We look among 13 crystals of space group P1 for one with a band gap of 3.975 eV, within 0.200 eV. The band gap is calculated for one candidate at a time, with LDA in VASP.

Known values of formation energy from earlier calculations:

```
candidate       formation energy (eV/atom)
Al2In10Sb10AsP                      −0.096
Zn4SiGe3N8                          −0.662
Cs8Mg4SbAs3I4                       −0.941
SiGe3Se4S4                          −0.366
Cs2Ge2I2Br3Cl                       −1.330
Li4SiGe3O10                         −2.359
MgZnCdHg3Te6                        −0.321
Li4Si3GeO10                         −2.759
Si2GeN4                             −1.101
TaGaO4                              −2.645
HfSi2GeN4O2                         −1.752
AlInCu2SeS3                         −0.694
GeSeS                               −0.294
```

For crystals of space group P1, formation energy and band gap mostly move in opposite directions in earlier results. A higher formation energy therefore suggests a smaller band gap. First, Cs2Ge2I2Br3Cl: the band gap is 0.172 eV. Since the value is too low, we try Li4Si3GeO10. Its formation energy of −2.759 eV/atom is lower. The result is 4.590 eV. By a straight line through the last two points, the target lies near a formation energy of −2.560 eV/atom. We take TaGaO4, with −2.645 eV/atom, and obtain 3.982 eV. The tolerance is met. The search is complete after three runs.